**What biaxial strain in the (110) plane gives TiVO4 (I-4m2) the volume per atom we want?**

At which biaxial strain in the (110) plane does the volume per atom of TiVO4 (I-4m2) reach 11.151 Å³, give or take 0.010 Å³? Calculations with PBEsol in VASP 6.6.1 can answer that. The choice is limited to the settings that can actually be calculated, namely 0, +0.75, +1.5 and +2.25 %.

At 0 %, the first calculation comes out at 10.950 Å³.

With the current value too low, we can use a simple physical fact. Stretching a crystal usually gives it more volume. Following this, the search moves to +1.5 % and obtains 11.104 Å³.

The last two runs, joined by a straight line, reach the target at roughly +1.96 %. So the next run is at +2.25 %, the nearest setting available, giving 11.177 Å³.

No setting hits the target. The target of 11.151 Å³ lies between the results for +1.5 % and +2.25 %, two neighbouring settings, yet neither comes within the tolerance. The closest is +2.25 %, at 11.177 Å³. A straight line between the two results would reach the target at about +1.98 %.